Using rSCAN in GPAW, the band gap was computed candidate by candidate to find, among 15 crystals that contain scandium, one at 5.1 eV within 0.2 eV. Structural relaxation had been performed beforehand with r2SCAN. Each candidate is listed below together with its known mean atomic mass.

| candidate | mean atomic mass (u) |
|---|---|
| LaScAl4 (F-43m) | 48.6 |
| ScAlGaIn3N6 (Cm) | 47.5 |
| ScGa2In3N6 (C2/m) | 51.1 |
| ScCu (CsCl type) | 54.3 |
| Sc3TaO7 (C222_1) | 38.9 |
| Sc2CuAu (P4/mmm) | 87.6 |
| ScNbPb2O6 (Amm2) | 64.8 |
| ScPO4 (I4_1/amd) | 23.3 |
| Sc2AlInN4 (P4mm) | 36.0 |
| ScAsO4 (I4_1/amd) | 30.6 |
| ScAl8Cu4 (I4/mmm) | 39.6 |
| ScAl2Ga3N6 (Cm) | 32.7 |
| Y3Sc2AlN6 (P2/m) | 39.0 |
| KScS2 (R-3m) | 37.0 |
| LiScSe2 (I4_1/amd) | 52.5 |

Previous results on crystals that contain scandium showed the mean atomic mass and the band gap mostly moving in opposite directions, those with a higher mean atomic mass having a smaller band gap. This guided the search.

1. The calculation for ScNbPb2O6, the first candidate, yielded 3.1 eV.
2. The value lay below the target, and the search moved to a lower mean atomic mass. The candidate ScAlGaIn3N6, with a mean atomic mass of 47.5 u, gave 1.4 eV.
3. With ScAlGaIn3N6, the result moved in the wrong direction, which indicated that the mean atomic mass was not all that counted. Further candidates were calculated. Since the value fell short of the target, the next candidate was chosen with a lower mean atomic mass. The calculation for ScPO4 (23.3 u) yielded 5.1 eV.

This crystal was accordingly the one sought, and no further candidates were examined after three runs.